I look for the share of Ru replaced by Pt that gives PdRuSi (P-62m) a mean nearest-neighbour distance of 2.4087 Å, within 0.0004 Å. Method: PBEsol, run in VASP 6.6.1. My choice is limited to 0, 33.3, 66.7 and 100 %.

At 33.3 % the result is 2.4078 Å.

That is below the target. I cannot yet tell the direction, so I run 100 % as well. Result: 2.4349 Å.

The target lies between the results at 33.3 % and 100 %, so I try 66.7 %. It gives 2.4100 Å.

The results for 33.3 % and 66.7 % lie on either side of 2.4087 Å, and these two settings are neighbours. Both are outside the tolerance, so the search stops here. 33.3 % comes closest, with 2.4078 Å. A linear estimate gives 47 % for the target.